The target was a band gap of 2.904 eV, within 0.100 eV, among 13 crystals that contain gallium. Each candidate was calculated separately with r2SCAN in VASP 6.6.1. The following table gives the formation energy of the candidates, as found in earlier calculations.

| candidate | structure | formation energy (eV/atom) |
|---|---|---|
| Ga4InSb5 | Cm | -0.225 |
| Ga3InHg2Se8 | C2 | -0.594 |
| AlGa2In5Sb5P3 | Pm | -0.245 |
| Ga4GeO8 | C2/m | -2.051 |
| AlGa3InSb4As | Cm | -0.269 |
| Sc6AlGa2InN10 | Amm2 | -1.416 |
| GaHgSbTe | R3m | -0.206 |
| AlGa3In2Sb6 | P3m1 | -0.203 |
| Ga5Tl3C6 | Pm | 0.977 |
| GaSi | zinc blende | 0.324 |
| Ga4SbP3 | Amm2 | -0.376 |
| GaInO3 | R32 | -1.934 |
| Ga3BN4 | P-43m | -0.639 |

Earlier results for crystals that contain gallium had shown that those with a higher formation energy mostly had a smaller band gap. This guided the choice of candidates.

The search started with Ga3InHg2Se8, for which the result was 1.246 eV.

The value lay below the target. Ga4GeO8, with a lower formation energy of -2.051 eV/atom, was calculated next and gave 2.956 eV.

This crystal was the one sought, and no further candidates were examined.